At which biaxial strain in the (001) plane does the volume per atom of SiO2 (P1) reach 16.521 Å³, to within 0.050 Å³? We answer this with PET-MAD-S 1.6 calculations in UPET. We can run the calculations at -3.6, -2.4, -1.2 and 0 %, and at no other settings.

At 0 %, the first result is 17.038 Å³. The value so far is too high. Since stretching a crystal usually gives it more volume, the next run uses −2.4 %, which gives 16.487 Å³. That is close enough to the target of 16.521 Å³, and the search stops.